Goal: a Fermi velocity of 4.870 ×10⁵ m/s (within 0.010 ×10⁵ m/s) for TaNbN2 (P-6m2), reached by changing the pressure. Calculations were done with revPBE in FLEUR MaX-R8.1. Structure relaxation had been done in advance, with PBEsol. Only the settings 0, 3, 6 and 12 GPa were available for the runs.

Starting at 3 GPa, we obtained 4.686 ×10⁵ m/s.

Because the value was too low and one run gave no direction, we made a second run at 12 GPa. It came out at 4.874 ×10⁵ m/s. That result met the target of 4.870 ×10⁵ m/s, and no further runs were made.